In this exercise, the biaxial strain in the (001) plane is varied until the in-plane stress of SnSiO4 (Pmn2_1) lies within 1.0 GPa of -9.8 GPa. The in-plane stress is calculated with PET-MAD-S 1.6 in UPET. You may choose from -2.4, -1.2, +1.2 and +2.4 %, and no other settings are possible.

Starting at +1.2 %, the result is 4.8 GPa.

So far the result is too high, and it is known that more stretching needs more tensile stress. The search therefore continues with -2.4 % and obtains -9.8 GPa. The target of -9.8 GPa is now met within the tolerance, and the search is complete.